Let's find the thickness of a film with (110) faces at which the electron affinity of LiAgF2 (I-42d) hits 3.593 eV, within 0.040 eV. We use CP2K with PBE for each run. Keep in mind that runs are possible only at 3.7, 5.5, 7.3 and 9.2 Å, and at no other setting.

First we try 9.2 Å. The result is 4.443 eV.

Starting at the edge of the available settings gave a value above what we want. Nothing lies past that edge, so the search can only continue inward, with 5.5 Å. That run gives 3.958 eV.

The last step helped but didn't go far enough. At 3.7 Å, further along, we get 3.601 eV.

This result is close enough to the target of 3.593 eV, which ends the search.